# Selecting from point defects in crystals that contain gallium by change in volume per atom

Among 12 point defects in crystals that contain gallium, the search is for one with a change in volume per atom of 0.6 % within 0.1 %, using GFN1-xTB calculations in tblite, one candidate at a time.

The table below lists the distance to the site's neighbours for each candidate, taken from earlier calculations.

```
candidate,crystal structure,defect,mean distance to neighbours (Å)
GaB4P5,Cm,"Si-doped, cell of 30 atoms",2.0210
AlGa3In2P6,Cm,25% Cd,2.6414
Al4Ga4As5P3,Pm,"Si-doped, cell of 32 atoms",2.3344
AlGa4InAs6,P3m1,16.7% S,2.5317
Al3Ga4As7,Cm,"Ge-doped, cell of 28 atoms",2.6164
Ga3InAs4,P-43m,"Pb-doped, cell of 32 atoms",2.7616
Al4Ga2As3P3,Pm,"Te-doped, cell of 24 atoms",2.6826
AlGa4As5,R3m,"Ge-doped, cell of 30 atoms",2.5846
Al2Ga4SbAs5,Pm,"Te-doped, cell of 48 atoms",2.6406
Al3GaAs2P2,Pm,"Pb-doped, cell of 32 atoms",2.7441
Ga6SbAs5,R3,"Ge-doped, cell of 24 atoms",2.6340
Al2Ga3As2P3,Cm,25% Mg,2.5053
```

In earlier results for point defects in crystals that contain gallium, the change in volume per atom is mostly larger where the distance to the site's neighbours is larger. This is used to choose the next candidate.

A first calculation, for Ge-doped Al3Ga4As7, yields a change in volume per atom of 1.1 %. With the result too high, AlGa4InAs6 with 16.7% S is chosen for its smaller distance to the site's neighbours of 2.5317 Å. It yields 2.1 %. The result for AlGa4InAs6 with 16.7% S moved away from the target, against the rule of thumb, so the distance to the site's neighbours is not all that counts. The search continues. Since the result is above the target, the next candidate has a smaller distance to the site's neighbours. The choice is Si-doped Al4Ga4As5P3 (2.3344 Å), which gives 0.1 %. Too low. Next comes Al2Ga3As2P3 with 25% Mg, whose distance to the site's neighbours is larger, at 2.5053 Å, and its result is 0.6 %. That value lies close enough to 0.6 %, and this crystal ends the search after four runs.